Calculations with r2SCAN, done in VASP, are used to find the strain along [001] under uniaxial stress at which the density of LuSc2N3 (Immm) comes to 6.898 g/cm³, within a tolerance of 0.005 g/cm³. For reference, the available settings are 0, +0.8, +1.6 and +2.4 %, and no others.

Starting at 0 %, the calculation gives 7.005 g/cm³. The value so far is too high. Since stretching a crystal usually lowers its density, the next run moves to +0.8 %, which gives 6.970 g/cm³. A linear estimate based on the two most recent runs points to about +2.45 %. Running at the nearest setting, +2.4 %, gives 6.899 g/cm³. The result meets the target within the tolerance, which ends the search after three runs.